The target is a strain normal to the plane of 1.27 % for ZrGeO4 (I4_1/a), to within 0.10 %. Runs with HSE06 in the unnamed plane-wave code at different values of the biaxial strain in the (100) plane are used to locate it. The calculations are restricted to the following settings: -1.6, -0.8, +0.8 and +1.6 %.

Starting at +0.8 %, we obtain −0.61 %. With the value too low, the choice of the next setting follows from the fact that a crystal that is stretched in a plane usually gets thinner across it. Accordingly, −1.6 % is tried next, and it yields 1.25 %. The search is therefore complete after two runs.